Locating a wanted ionisation energy among films with (11-20) faces that contain selenium

Which of 13 films with (11-20) faces that contain selenium reaches an ionisation energy of 5.71 eV, within 0.06 eV? To answer this, the ionisation energy is calculated with PBEsol in the unnamed plane-wave code, one candidate after another. For each of the candidates, the band gap is known from previous calculations, as summarised in the table that follows.

```json
[
  {"candidate": "Cd3SeS2(11-20)", "crystal structure": "P-3m1", "film": "7.7 Å", "band gap (eV)": 0.2},
  {"candidate": "MgCdSeS(11-20)", "crystal structure": "P3m1", "film": "16.7 Å", "band gap (eV)": 2.0},
  {"candidate": "Ge3TeSeS(11-20)", "crystal structure": "P3m1", "film": "9.9 Å", "band gap (eV)": 0.5},
  {"candidate": "SnPb4Se5(11-20)", "crystal structure": "R-3m", "film": "8.6 Å", "band gap (eV)": 0.8},
  {"candidate": "Zn2CdSe2S(11-20)", "crystal structure": "P3m1", "film": "6.0 Å", "band gap (eV)": 1.9},
  {"candidate": "Zn5Te4Se(11-20)", "crystal structure": "R3m", "film": "6.4 Å", "band gap (eV)": 1.5},
  {"candidate": "Zn5Se2S3(11-20)", "crystal structure": "R3m", "film": "3.9 Å", "band gap (eV)": 2.8},
  {"candidate": "InHgPSe(11-20)", "crystal structure": "R3m", "film": "12.6 Å", "band gap (eV)": 0.7},
  {"candidate": "Mg4Se3S(11-20)", "crystal structure": "P-6m2", "film": "4.5 Å", "band gap (eV)": 2.7},
  {"candidate": "Mg4TeSe3(11-20)", "crystal structure": "R3m", "film": "10.8 Å", "band gap (eV)": 2.2},
  {"candidate": "ZnInAsSe(11-20)", "crystal structure": "R3m", "film": "12.5 Å", "band gap (eV)": 1.0},
  {"candidate": "GeSnTeSe(11-20)", "crystal structure": "R3m", "film": "6.3 Å", "band gap (eV)": 0.3},
  {"candidate": "NaAuSe(11-20)", "crystal structure": "P6_3/mmc", "film": "8.8 Å", "band gap (eV)": 2.0}
]
```

The choice of candidates is guided by earlier results for films with (11-20) faces that contain selenium, in which the ionisation energy is mostly higher where the band gap is larger.

The first candidate is SnPb4Se5(11-20), and its ionisation energy is calculated to be 4.54 eV.

Since this is too low, a crystal with a larger band gap is taken next: Mg4Se3S(11-20), with a band gap of 2.7 eV, which gives 5.94 eV.

From a straight line through the last two results, the target should correspond to a band gap of roughly 2.4 eV, and the nearest remaining candidate, Mg4TeSe3(11-20) with 2.2 eV, gives 5.70 eV.

This crystal is therefore the one that was sought, and the search ends here.